The aim is to find the biaxial strain in the (0001) plane at which the volume per atom of TiSn3S8 (R-3m) reaches 22.66 Å³, to within 0.04 Å³. The volume per atom is calculated with PBEsol in GPAW. Calculations are available only at the following settings: 0, +0.75, +1.5 and +2.25 %.

The first run, at 0 %, gives 22.17 Å³.

It is known that stretching a crystal usually gives it more volume. With the current value too low, the next run therefore uses +1.5 % and returns 22.67 Å³.

The result agrees with the target of 22.66 Å³ within the tolerance, so the search stops here.

By interpolation, the value would be exactly 22.66 Å³ at about +1.470 %.